The elastic constant C12 of crystals of space group Fm-3m: a search for a wanted value

Using UPET 0.3.1 with PET-MAD-S 1.6, we calculate the elastic constant C12 of 9 crystals of space group Fm-3m one at a time, until one reaches 198.8 GPa within 2.0 GPa.

Before starting, it helps to recall the formation energy of the candidates, known from earlier calculations:

```
candidate,formation energy (eV/atom)
Y6GaInC2,-0.684
Cs2CdPbI6,-1.302
InMo3,0.339
Cs2CdPbCl6,-1.801
Na6I3N,-0.879
Li6CdCl8,-1.937
Y6ZnGaC2,-0.514
InAg7,-0.003
Cs2CdPbBr6,-1.602
```

To choose among the candidates, we use a trend seen in earlier results for crystals of space group Fm-3m: those with a higher formation energy mostly show a higher elastic constant C12.

1. The calculation for Cs2CdPbCl6 comes first and gives 15.9 GPa.
2. That lies below the target, so we look for a higher formation energy. The choice is InMo3, whose formation energy is 0.339 eV/atom, and the result is 198.3 GPa.

The result lies within the tolerance, which makes this the crystal sought. No further candidates need to be checked.